Finding the biaxial strain in the (10-10) plane that gives SiC (wurtzite) a target mean nearest-neighbour distance

The aim of this search is to find the biaxial strain in the (10-10) plane at which the mean nearest-neighbour distance of SiC (wurtzite) reaches 1.891 Å, within 0.001 Å. Each run is a PBE calculation in GPAW 26.7.0. The set of settings for which runs can be carried out is fixed to -1, -0.5, 0, +0.5 and +1 %.

The starting point is 0 %, and the result there is 1.896 Å. The next setting follows from the fact that stretching a crystal usually moves its atoms apart. Since the value so far is too high, the run is made at -0.5 %, and the result is 1.890 Å. The run at -0.5 % gives 1.890 Å, which meets the target of 1.891 Å. The search took two runs.